At what pressure does the volume per atom of SnTeS (P3m1) reach 25.8 Å³, within 0.2 Å³? Calculations with PBE+D3(BJ) in CP2K 2026.2 are used to answer this. The available settings are limited to 0, 2, 4 and 6 GPa.

At 0 GPa, the first run yields 26.5 Å³.

It is known that pressure lowers the volume per atom. With the value so far too high, the search moves to 2 GPa, which yields 25.3 Å³. The search ends without a match. Settings 0 GPa and 2 GPa are neighbours and bracket 25.8 Å³, yet both results fall outside the tolerance. The nearest result is 25.3 Å³, from 2 GPa, and a straight line between the two gives the target at roughly 1.2 GPa.